Finding the biaxial strain in the (0001) plane that gives Si3Sn5 (P3m1) a target strain normal to the plane

To find the biaxial strain in the (0001) plane that brings the strain normal to the plane of Si3Sn5 (P3m1) to −1.039 % (within 0.100 %), I ran a series of MACE-MPA-0 calculations with MACE 0.3.16. You can't pick an arbitrary value here. Runs are possible only at -1.5, -0.75, +0.75 and +1.5 %.

A first calculation at −0.75 % comes out at 0.543 %. At this point the result is too high. The physics helps here: a crystal that is stretched in a plane usually gets thinner across it. So +0.75 % is the sensible next step, and it returns −0.505 %. A straight line through the last two runs reaches the target at about +1.51 %. The nearest available setting is +1.5 %, which gives −0.983 %. This is within tolerance. The answer is +1.5 %, giving −0.983 %, found after three runs.